For SmSbTe (P4/nmm) we set out to find the biaxial strain in the (110) plane at which its mean nearest-neighbour distance reaches 3.1441 Å, within 0.0010 Å, by calculation with PBE in VASP. Only the settings 0, +1, +2 and +3 % were available for runs, and no values between them have been computed.

A first run at 0 % yielded 3.1603 Å. After the first run, made at an extreme of the range, came out too high, the direction of the search was fixed, and the following run at +1 % produced 3.1526 Å. The last two runs, joined by a straight line, point to about +2.1 %. At +2 %, the nearest setting we could use, the calculation gave 3.1445 Å. The result matches the target of 3.1441 Å within the tolerance, and with three runs made the search was finished.